I am searching for the biaxial strain in the (010) plane that brings the density of Ni3PtSi4 (Pm) to 7.76 g/cm³, within 0.01 g/cm³. Each run is a MACE-MPA-0 calculation in MACE 0.3.16. Runs are possible at -1.2, 0, +1.2 and +2.4 % and at no other setting.

The first run, at +1.2 %, gives 7.71 g/cm³. Result is too low. From physics, stretching a crystal usually lowers its density. Next I ran −1.2 %, and it gave 7.80 g/cm³. The linear estimate from the last two runs is about −0.1 %. I used 0 %, the closest setting, and got 7.76 g/cm³. Close enough to 7.76 g/cm³. Search done.